Among 10 crystals that contain yttrium, we want one with a formation energy of −0.488 eV/atom, give or take 0.050 eV/atom. The calculations use PBE in VASP 6.6.1 and treat one candidate per run. To guide the choice, here is the mean atomic mass of every candidate, known before the search.

| candidate | structure | mean atomic mass (u) |
|---|---|---|
| YAl3Fe2 | P6/mmm | 46.9 |
| YAlPd | P-62m | 74.1 |
| YScAlInN4 | Pmm2 | 41.5 |
| YCr6Al2Ga4 | Immm | 56.4 |
| YScBN3 | Pm | 31.1 |
| Y2AlInN4 | Cm | 47.0 |
| YAl5N6 | P2/m | 25.7 |
| Y3TiO6 | Cm | 41.1 |
| NaYInAg | P4mm | 83.6 |
| YSc3GaN5 | R3m | 36.4 |

In earlier results for crystals that contain yttrium, the formation energy has mostly been higher where the mean atomic mass is higher, so the mean atomic mass serves as a guide for picking candidates.

Our first calculation, for YScAlInN4, gives a formation energy of −0.943 eV/atom.

Since the value is too low, we pick YCr6Al2Ga4, whose mean atomic mass is higher at 56.4 u. The calculation gives −0.108 eV/atom.

From a straight line through the last two points, the target should lie near a mean atomic mass of 49.6 u. Among the remaining candidates, Y2AlInN4 (47.0 u) is closest, and it yields −0.937 eV/atom.

After three runs, the workflow stops without finding a suitable crystal. The earlier results and the search rule point to a mean atomic mass between 47.0 u and 56.4 u. No candidate left to try lies in that interval, and the nearest value we obtained was −0.108 eV/atom, for YCr6Al2Ga4.